**Matching a target effective hole mass within crystals of space group P2_1/c**

The target is an effective hole mass of 0.4 mₑ, within 0.1 mₑ, among 11 crystals of space group P2_1/c. We evaluate the candidates singly with LDA in VASP.

From earlier calculations, the minimum direct gap of each candidate is known:

| candidate | minimum direct gap (eV) |
|---|---|
| Ba3Sn2As4 | 0.7 |
| SiS2O6 | 5.2 |
| SrLa2HfO6 | 4.5 |
| WAs2O7 | 2.7 |
| SiTe2O6 | 3.6 |
| SrSnS2 | 1.2 |
| SiSe2O6 | 4.2 |
| ZrHfO4 | 3.7 |
| LaTaO4 | 3.5 |
| CaLa2HfO6 | 4.4 |
| BaSnS2 | 1.7 |

Earlier work on crystals of space group P2_1/c shows the effective hole mass mostly rising together with the minimum direct gap, so candidates with a larger minimum direct gap are expected to have a larger effective hole mass.

Our first calculation, on SrLa2HfO6, returns 2.0 mₑ. Too high. The next candidate, SrSnS2, has a smaller minimum direct gap (1.2 eV) and yields 0.2 mₑ. A linear estimate from the last two results suggests a minimum direct gap of about 1.6 eV. Among those left, BaSnS2 is nearest, at 1.7 eV. Its result is 0.4 mₑ. That matches the target of 0.4 mₑ, and the search stops after three runs.